Searching point defects in crystals that contain arsenic for a chosen change in volume per atom

We want to find, among 13 point defects in crystals that contain arsenic, a crystal whose change in volume per atom is −1.41 %, allowing 0.30 %. The change in volume per atom is calculated for one candidate after another with LDA in GPAW 26.7.0.

The following table lists the distance to the site's neighbours for each candidate, taken from earlier calculations.

\begin{tabular}{lrrr}
\hline
candidate & crystal structure & defect & mean distance to neighbours (Å) \\
\hline
AlB3As2P2 & R3m & Ge-doped, cell of 32 atoms & 2.057 \\
Hf2Ru2AsP & P-6 & Pb-doped, cell of 36 atoms & 2.778 \\
GaAlAs2 & P3m1 & Be-doped, cell of 48 atoms & 2.267 \\
Al3As2P & Imm2 & Te-doped, cell of 30 atoms & 2.664 \\
Al3In2AsP4 & Imm2 & 25\% Si & 2.532 \\
InAs & zinc blende & 12.5\% B & 2.207 \\
Ta2AsP & Imm2 & 25\% Hf & 2.585 \\
GaInAs2 & R3m & 25\% Sn, +0.8\% biaxial strain in the (0001) plane & 2.649 \\
Zr2As3P & Pm & 25\% Hf & 2.766 \\
Al5InAs6 & P-3m1 & 20\% Pb & 3.089 \\
Al3B5As8 & Cm & 20\% Si & 2.312 \\
AlGaIn4As6 & P3m1 & Si-doped, cell of 36 atoms & 2.391 \\
Al6As5P & Cm & Sb-doped, cell of 24 atoms & 2.563 \\
\hline
\end{tabular}

In earlier results for point defects in crystals that contain arsenic, the distance to the site's neighbours and the change in volume per atom mostly rise together: a larger distance to the site's neighbours tends to come with a larger change in volume per atom. This informs which candidate we take.

For Te-doped Al3As2P, the first candidate, the change in volume per atom is 1.89 %. That is too high, so we turn to a crystal with a smaller distance to the site's neighbours: Al3B5As8 with 20% Si, whose distance to the site's neighbours is 2.312 Å. It gives 5.06 %. Contrary to the rule of thumb, Al3B5As8 with 20% Si took us further from the target. The distance to the site's neighbours alone does not decide the outcome, and we carry on. We are above the target, so we move to a smaller distance to the site's neighbours and take InAs with 12.5% B (2.207 Å). The result is −7.39 %. If we draw a straight line through the last two results, the target falls at a distance to the site's neighbours of roughly 2.257 Å. The closest candidate left is Be-doped GaAlAs2, at 2.267 Å, which yields −1.21 %. That matches the target of −1.41 %, so this crystal is the one sought.